# Selecting a crystal by its electron affinity from among single layers

Which of 15 single layers has an electron affinity of 3.772 eV, within 0.080 eV? The electron affinity is calculated for one candidate at a time, with rev-vdW-DF2 in VASP. The calculations use structures that had previously been relaxed with PBEsol. For each candidate, the band gap has already been calculated. These values are collected in the following table.

| candidate | band gap (eV) |
|---|---|
| GeSb2Te2Se2 | 0.230 |
| ZrTiSnS6 | 0.741 |
| ScInSb4Se8Br2 | 1.121 |
| InSb2Se4Br | 1.207 |
| CrSBr | 0.463 |
| SiP | 1.888 |
| PbP | 0.574 |
| CrBrO | 0.512 |
| NbReMo2S8 | 1.192 |
| ZnTe | 0.819 |
| WMoTe4 | 1.185 |
| WMoTe2Se2 | 1.327 |
| Sb2As2Te5S | 0.398 |
| NbReWMoS8 | 1.187 |
| TiSn2S6 | 0.552 |

The choice is guided by earlier results for single layers, which show that those with a larger band gap mostly have a smaller electron affinity.

The search opens with GeSb2Te2Se2. Its electron affinity is 4.817 eV. The result exceeds the target. The next candidate therefore has a larger band gap: ScInSb4Se8Br2 (1.121 eV), which gives 4.494 eV. Too high. We move to a larger band gap and take WMoTe2Se2, whose band gap is 1.327 eV. The result is 3.793 eV. This crystal is therefore the one that was sought, and the search ends here.